Here is the search for a density of 11.9 g/cm³, within 0.5 g/cm³, among 10 crystals that contain nitrogen. The density was calculated for one candidate at a time, with SevenNet-l3i5 in SevenNet 0.13.0. Here are the candidates with their mean atomic mass, which we already know:

<table>
<tr><th>candidate</th><th>mean atomic mass (u)</th></tr>
<tr><td>SiGe2CN4O2 (P1)</td><td>27.34</td></tr>
<tr><td>ZrTi2WN4 (P-3m1)</td><td>53.35</td></tr>
<tr><td>Hf2CrN3 (P-3m1)</td><td>75.17</td></tr>
<tr><td>ZrHfVN3 (Imm2)</td><td>60.45</td></tr>
<tr><td>Zr4C3N (Pm-3m)</td><td>51.87</td></tr>
<tr><td>Al2In4As3N3 (P3m1)</td><td>65.00</td></tr>
<tr><td>WN (WC type)</td><td>98.92</td></tr>
<tr><td>ZrHf3N2 (Immm)</td><td>109.12</td></tr>
<tr><td>B3AsPN (P3m1)</td><td>25.39</td></tr>
<tr><td>W2N (I4_1/amd)</td><td>127.23</td></tr>
</table>

I chose candidates with one trend in mind: in earlier results for crystals that contain nitrogen, those with a higher mean atomic mass tend to have a higher density. For B3AsPN, the first candidate, the density came out as 4.0 g/cm³. Too low, so I moved to a crystal with a higher mean atomic mass, namely Hf2CrN3 (75.17 u), which gave 11.7 g/cm³. This crystal fits the target, so no further candidates needed checking.